Here the task is to find the biaxial strain in the (001) plane that brings the volume per atom of NbW6 (C2/m) to 16.758 Å³, with a tolerance of 0.040 Å³. The runs are done with GFN1-xTB in tblite 0.8.0. Runs are possible at 0, +1, +2 and +3 %, and at no other settings.

I begin at +2 %, which gives 17.248 Å³. So far the result is too high, and I know that stretching a crystal usually gives it more volume. That points me to +1 %. It gives 17.003 Å³. The linear estimate from the last two runs is about 0.0 %. The nearest setting I can use is 0 %, and there I obtain 16.771 Å³. That meets the target 16.758 Å³ within the tolerance, and I stop.